## Protocol: selecting one of the crystals that contain fluorine by its band gap

The question is which of 12 crystals that contain fluorine has a band gap of 1.130 eV, within 0.200 eV. I calculate the band gap for one candidate at a time with rev-vdW-DF2 in CP2K. Earlier calculations give the following formation energy for the candidates.

```
candidate   structure  formation energy (eV/atom)
Na4HF3          Pm-3m                       −2.15
TaSbAs2F2       P-6m2                       −0.73
Os2N3F3            C2                       −0.55
CsRbPdBr5F       Imm2                       −1.42
K2PdF4         P4/mmm                       −2.23
Re2N3F3            C2                       −0.98
PbH3F            Pnma                       −0.23
NbSbAs2F2       P-6m2                       −0.75
CsRbNaScF6     P4/nmm                       −3.43
Tc2N3F3            C2                       −0.86
SiSnS2F2       Pmn2_1                       −1.45
SrSiS2F2       Pmn2_1                       −2.05
```

Earlier results for crystals that contain fluorine show that those with a higher formation energy mostly have a smaller band gap. I use this to guide the choice of the next candidate. For the first candidate, TaSbAs2F2, the result is 0.000 eV. The last value is too low. I continue with Re2N3F3, whose formation energy of −0.98 eV/atom is lower, and get 0.000 eV. Since the result falls short of the target, I choose CsRbPdBr5F, with a lower formation energy of −1.42 eV/atom. It yields 0.409 eV. A straight line through the last two results puts the target at a formation energy of about −2.20 eV/atom. Among the remaining candidates, K2PdF4 comes nearest (−2.23 eV/atom). It gives 1.140 eV. With this crystal the target is met, and I end the search after four runs.